## Finding a crystal with a required mean nearest-neighbour distance among crystals of four elements

The task is to find, among 15 crystals of four elements, a crystal whose mean nearest-neighbour distance is 2.21 Å, allowing a deviation of 0.04 Å. We calculate the candidates one after another with PET-OMat-S in UPET.

The table below gives the mean atomic mass of each candidate, which is known in advance.

```
candidate,mean atomic mass (u)
Mn2Cd4Se3S3 (P3m1),74.38
NiAuSn6Bi2 (P2),138.59
Zn2AuPdGe2 (R3m),96.57
Ti6AlTlN2 (Fm-3m),54.66
Al4In2As3P3 (Cm),54.60
Rb3NaMg4F12 (Im-3m),30.23
Sr2Ca2GeSn (Pmn2_1),74.46
CoNiPdRu (Pmmm),81.28
Tl2BiSbTe4 (C2/m),156.24
LaMnRuSi2 (I-4m2),70.22
Sc2GaInN4 (I-4m2),41.31
Sc2BeP2S (P-6m2),32.16
HfAlSiC (R3m),61.39
Rb2AgBiBr6 (Fm-3m),96.72
Fe6Co4NiPd (I4/mmm),61.33
```

Within crystals of four elements, earlier results show that the mean nearest-neighbour distance is mostly larger when the mean atomic mass is higher. This observation guides the choice that follows. We begin with Al4In2As3P3. Its mean nearest-neighbour distance comes out as 2.45 Å. This is too high, so we next choose a crystal with a lower mean atomic mass: Rb3NaMg4F12, whose mean atomic mass is 30.23 u. It gives 2.21 Å. This completes the search: Rb3NaMg4F12 reaches 2.21 Å, which meets the target. It took two runs in all.